### Which strain along [0001] under uniaxial stress gives NbMoN2 (P-6m2) the volume per atom we want?

The task is to find the strain along [0001] under uniaxial stress at which NbMoN2 (P-6m2) has a volume per atom of 10.486 Å³, within 0.006 Å³. I use PET-OMat-S in UPET 0.3.1 for the calculations. Keep in mind that the calculations cover just -1.6, -0.8, 0, +0.8 and +1.6 %. Values in between were not computed.

The first calculation is at 0 %. It gives 10.467 Å³. With the value too low, I look at what we know: stretching a crystal usually gives it more volume. This points me to +1.6 %, and that run gives 10.532 Å³. By a straight line through the two most recent points, the target lies at about +0.47 %. At +0.8 %, the closest setting I can use, I get 10.499 Å³. The search ends without a match. The target of 10.486 Å³ lies between the results for 0 % and +0.8 %, which are neighbours, yet both miss the tolerance. I report +0.8 % as the closest, with 10.499 Å³. Interpolating linearly between the two gives about +0.48 %.